Among 10 crystals that contain sulfur, the aim was a band gap of 2.6 eV to within 0.1 eV. Each candidate was calculated in turn with PBE+D3(BJ) in GPAW. The structures had been relaxed beforehand with PBEsol. Below is the mean atomic mass of each candidate, which was known before the search.

\begin{tabular}{lrr}
\hline
candidate & structure & mean atomic mass (u) \\
\hline
Ga2In2SeS3 & Pm & 68.0 \\
Hg2SeS & Pmc2\_1 & 128.1 \\
Rb4GeS4 & P-43m & 60.3 \\
Ag6AsPS8 & Pm & 63.1 \\
Li4SeS & P4/mmm & 23.1 \\
CdHgS2 & P4/mmm & 94.3 \\
Mg4Te2SeS & Pmm2 & 57.9 \\
Zn6CdHgS8 & P3m1 & 60.1 \\
Zn6TeSe3S2 & Cm & 68.4 \\
Zn2CdSe2S & P3m1 & 72.2 \\
\hline
\end{tabular}

Earlier results for crystals that contain sulfur showed that those with a higher mean atomic mass mostly had a smaller band gap, and this guided the choice.

First, CdHgS2 was calculated and gave 0.0 eV.

To bring the value up, we picked Mg4Te2SeS, with a lower mean atomic mass of 57.9 u, and obtained 1.8 eV.

This was too low, so the next candidate had a lower mean atomic mass: Li4SeS, at 23.1 u. It gave 3.8 eV.

The search ended without a match. Going by the results so far and the rule that guided the search, the wanted crystal should have had a mean atomic mass between 23.1 u and 57.9 u, but none of the untried candidates fell in that range. The closest result was that of Mg4Te2SeS, at 1.8 eV.